## Choosing among crystals of space group P1 that contain phosphorus to match a set effective electron mass

This page records a search among 13 crystals of space group P1 that contain phosphorus for an effective electron mass of 0.152 mₑ, with a tolerance of 0.020 mₑ. Each candidate is calculated in turn with PBE in VASP 6.6.1. The table below lists the band gap for each candidate, taken from earlier calculations.

| candidate | band gap (eV) |
|---|---|
| RbKIn2B2P4H2O18 | 4.053 |
| Al5GaIn6As2P10 | 1.074 |
| Ga5SbAsP3 | 0.799 |
| Al3InAs2P2 | 1.516 |
| AlGa2In3AsP5 | 0.705 |
| ScAlGaBP4 | 0.845 |
| AlGa3In2As3P3 | 0.715 |
| Ga4In4As3P5 | 0.296 |
| Al5In3As4P4 | 1.278 |
| AlGa3In2As5P | 0.297 |
| GaInP6O18 | 4.545 |
| Ga5Sb2AsP2 | 0.373 |
| Al2GaIn3P6 | 1.292 |

For crystals of space group P1 that contain phosphorus, previous results suggest that the effective electron mass is usually larger when the band gap is larger. This steers the search.

Starting with AlGa3In2As3P3, the result is 0.053 mₑ. Since the value is too low, a crystal with a larger band gap comes next. That is Al2GaIn3P6, at 1.292 eV, and it yields 0.111 mₑ. From a straight line through the last two results, the band gap we want is about 1.700 eV. The nearest remaining candidate is Al3InAs2P2 (1.516 eV), giving 0.363 mₑ. The search has ended without a match. Going by the results so far and the rule that guided the search, the crystal we are after should have a band gap between 1.292 eV and 1.516 eV, but none of the untried candidates falls in that range. The nearest result was for Al2GaIn3P6, at 0.111 mₑ.